This section finds, by r2SCAN calculations in the unnamed plane-wave code, the biaxial strain in the (0001) plane at which the c-axis phonon-limited resistivity at 300 K of TiB2 (P6/mmm) comes within 0.10 μΩ cm of 6.55 μΩ cm. Calculations are available only at -4.5, -3, -1.5 and 0 %.

Run 1: 0 %, result 8.09 μΩ cm.

The value from the first run, taken at the outermost setting, was too high. This left one side of the range open, and -3 % was tried next, with the result 5.65 μΩ cm.

A straight line through the last two results puts the target near -1.9 %. At -1.5 %, the nearest setting available, the value is 6.57 μΩ cm.

This is within the tolerance of the target, and the search ends.